Here the task is to tune the pressure until the density of HgF2 (fluorite) is 9.17 g/cm³, within 0.03 g/cm³. The runs are done with MACE-MPA-0 in MACE. The available runs cover 0, 1.5, 3 and 6 GPa, and no other settings.

We start at 0 GPa and get 8.69 g/cm³. We move to 1.5 GPa, since the value so far is too low and pressure raises the density. This run gives 8.83 g/cm³. Drawing a straight line through the last two results, we expect the target at about 5.1 GPa. We run at the closest available setting, 6 GPa, and get 9.19 g/cm³. That is close enough to the target of 9.17 g/cm³, and we stop after three runs.